**Exercise: finding a target density among crystals of two elements**

Among 9 crystals of two elements, which one has a density of 4.71 g/cm³, to within 0.20 g/cm³? Each candidate is calculated in turn with PBE, using VASP 6.6.1. The table below lists the mean atomic mass of each candidate, which is already known.

```
candidate,mean atomic mass (u)
RuAs2 (Pnnm),83.6
Mg2O (cubic Laves),21.5
Pb2H (P4_2/nmc),138.5
PtGe5 (P-3m1),93.0
ScSi6 (Im-3m),30.5
Sc2F3 (R-3c),29.4
VBe3 (P6_3/mmc),19.5
SnTe (I4mm),123.2
Sc3Te2 (P4/mmm),78.0
```

For crystals of two elements, previous calculations suggest that the mean atomic mass and the density tend to rise together. We choose the next candidate on that basis.

The search begins with Sc2F3, for which the result is 3.36 g/cm³. Too low. A higher mean atomic mass should help, so Sc3Te2 is next, with a mean atomic mass of 78.0 u. It gives 4.68 g/cm³. This is the crystal we were looking for, so the search stops here.